Among 11 crystals of four elements, I searched for one whose band gap equals 1.300 eV to within 0.100 eV, using PBE+D3(BJ) calculations in CP2K 2026.2, one candidate at a time. All calculations used structures that had previously been relaxed with PBE. For all candidates, the mean atomic mass is known beforehand. The values are listed below.

| candidate | structure | mean atomic mass (u) |
|---|---|---|
| Mg3TeSeS | P3m1 | 51.9 |
| ZnHgTeSe | Pmm2 | 118.1 |
| BaZnNF | P4/nmm | 58.9 |
| Ga5AsP3N | Cm | 53.0 |
| Al4Sb2AsP | P-42m | 57.2 |
| Mg3AlBS6 | Pmn2_1 | 27.6 |
| AlGaSbP | Cm | 62.4 |
| Na2Au2GePb | Cm | 120.0 |
| La2Tl2Sb2O | Imm2 | 135.2 |
| SiGe3N4O2 | P1 | 33.4 |
| Al2Ga2InAs5 | Cm | 68.3 |

Among crystals of four elements, a higher mean atomic mass has mostly gone with a smaller band gap in earlier results, and I chose candidates accordingly.

For the first candidate, Mg3AlBS6, the calculation gives 2.509 eV. Because this is too high, I picked AlGaSbP next, with a higher mean atomic mass (62.4 u). The calculation yields 0.469 eV. Linearly, the last two results suggest a mean atomic mass of roughly 48.2 u. The nearest remaining candidate, Mg3TeSeS (51.9 u), gives 1.258 eV. This crystal is therefore the one I was looking for.